# ZrHfTiN3 (P3m1): adjusting the biaxial strain in the (0001) plane to reach a given mean nearest-neighbour distance

We want to know the biaxial strain in the (0001) plane for which the mean nearest-neighbour distance of ZrHfTiN3 (P3m1) comes to 2.2238 Å within 0.0020 Å. Calculations with r2SCAN, carried out in VASP, will tell us. The set of possible settings is fixed: runs can be made at -2.4, -1.2, 0, +1.2 and +2.4 %, but not at any other value.

We begin with a run at 0 %, which gives 2.2038 Å. Since the value is too low and stretching a crystal usually moves its atoms apart, there is no need to test settings on the other side. The next run, at +2.4 %, produces 2.2235 Å. Since the value now falls within the tolerance, no further runs are needed, and the search finishes after two runs.